**Searching crystals that contain hafnium for a target minimum direct gap**

We search 11 crystals that contain hafnium for a minimum direct gap of 1.59 eV, with a tolerance of 0.20 eV. Candidates are calculated one by one using HSE06@PBE in GPAW 26.7.0. The geometries used here come from earlier relaxations with PBE.

The following table gives the known mean atomic mass for each candidate.

| candidate | mean atomic mass (u) |
|---|---|
| NaLaHf2O6 (Amm2) | 61 |
| HfCd2PbO6 (I4/m) | 71 |
| HfGe5N8 (F-43m) | 47 |
| Hf2SiGeO8 (Cmm2) | 49 |
| HfB2O5 (P2_1/c) | 35 |
| Cs2HfCl6 (Fm-3m) | 73 |
| HfGaN2F (P-6m2) | 59 |
| SrHfSnPbO6 (Pmmm) | 69 |
| HfS2 (Pa-3) | 81 |
| Rb2HfCl6 (Fm-3m) | 62 |
| ZrHfSe4 (P2_1/m) | 98 |

The search is guided by earlier results for crystals that contain hafnium: where the mean atomic mass is higher, the minimum direct gap is mostly smaller.

1. The first candidate is HfB2O5. Its minimum direct gap comes out as 6.60 eV.
2. The result exceeds the target. We pick a crystal with a higher mean atomic mass, HfS2 at 81 u, and obtain 1.73 eV.

This is the crystal the search was looking for.